Calculations with PBE in GPAW were used to find the biaxial strain in its plane giving ZnSn3O4 (single layer) an effective electron mass of 0.57 mₑ, within 0.01 mₑ. The crystal structures had been relaxed with PBEsol beforehand. No runs were possible between or beyond the listed settings, which were 0, +1.5, +3 and +4.5 %.

The first run, at +3 %, gave 0.51 mₑ.

The value was too low. With only one run, the direction was unknown, so a second run followed at +4.5 %, giving 0.49 mₑ.

This moved away from the target, so the search turned to the other side, at +1.5 %, which gave 0.57 mₑ.

The value lay within the tolerance, which ended the search.